I look among 16 crystals that contain tin for one with a band gap of 1.25 eV within 0.10 eV, calculating each candidate in turn with PBEsol+D3 in SIESTA. Before these calculations, the structures were relaxed with PBEsol.

Below, the candidates are listed with their known mean atomic mass.

```
candidate             mean atomic mass (u)
Cs2Sn2Br3Cl3 (P-4m2)                 84.93
Sn5PbC6 (P3m1)                       72.73
Si4GeSn3C8 (R3m)                     39.82
Si4Ge3SnC8 (R3m)                     34.06
Si3SnO8 (Pmmm)                       27.58
Si2GeSnC4 (Pm)                       36.94
KLaSn2O6 (P4/mmm)                    51.14
SiGe2SnO8 (Immm)                     35.00
Si2GeSnO8 (Cmm2)                     31.29
MgCdSn2O6 (R3)                       47.01
Sn2CO6 (C222)                        38.38
SiGeSn2O8 (I-4)                      38.84
SiSnC2 (R3m)                         42.70
Sr2SnO4 (I4/mmm)                     51.14
Ge3Sn (P3m1)                         84.15
Cs2SnI6 (Fm-3m)                     127.33
```

Earlier results for crystals that contain tin show that those with a higher mean atomic mass mostly have a smaller band gap. I used this to choose among the candidates.

The first candidate is Cs2SnI6, with a band gap of 0.00 eV.

That is too low, so I take a crystal with a lower mean atomic mass next: Cs2Sn2Br3Cl3, with 84.93 u. It gives 0.36 eV.

The last result falls short, so I turn to KLaSn2O6, whose mean atomic mass of 51.14 u is lower. This gives 1.26 eV.

This is the crystal I was looking for.